The search covers 12 crystals of space group I4/mmm. Target: an effective electron mass of 0.17 mₑ, within 0.03 mₑ. Each candidate is calculated in turn, with r2SCAN in the unnamed code. Each candidate has a band gap from earlier calculations. These are listed below.

| candidate | band gap (eV) |
|---|---|
| Sr4Hf3O10 | 4.3 |
| Na2PdI2Br4 | 0.4 |
| LiAgS | 2.2 |
| Y7ScIn4N12 | 0.5 |
| Cs3KI2Cl2 | 4.7 |
| In2Pb3O5F2 | 2.3 |
| Zr2Pb3O7 | 2.5 |
| Zr3HfO8 | 3.9 |
| K2La2Si3O10 | 3.3 |
| Rb5Ca2As3 | 0.5 |
| Pb3SeS2 | 0.6 |
| CaO2 | 3.6 |

Earlier results cover crystals of space group I4/mmm. In these, the effective electron mass is mostly larger where the band gap is larger. The search uses this as a guide.

First up: Zr2Pb3O7, with a calculated effective electron mass of 0.43 mₑ.

The result exceeds the target. So the search moves to a smaller band gap, picking Pb3SeS2 (0.6 eV). The result is 0.17 mₑ.

This crystal meets the target of 0.17 mₑ. The search stops.